# Locating the biaxial strain in the (110) plane at which LiCl (rock salt) attains a prescribed mean nearest-neighbour distance

The question here is at which biaxial strain in the (110) plane the mean nearest-neighbour distance of LiCl (rock salt) reaches 2.506 Å, within 0.003 Å, and calculations with PBEsol in VASP are used to answer it. The calculations, however, can be carried out only at the settings -2, -1, 0, +1 and +2 %, and the answer must therefore be sought among these values.

Starting at 0 %, one obtains 2.530 Å. It is known that stretching a crystal usually moves its atoms apart. With the current value too high, this fixes the side on which the search must continue, and the run with −1 % returned 2.505 Å. With this value inside the tolerance, the search comes to an end. Interpolating between the runs, one would reach exactly 2.506 Å at about −0.96 %.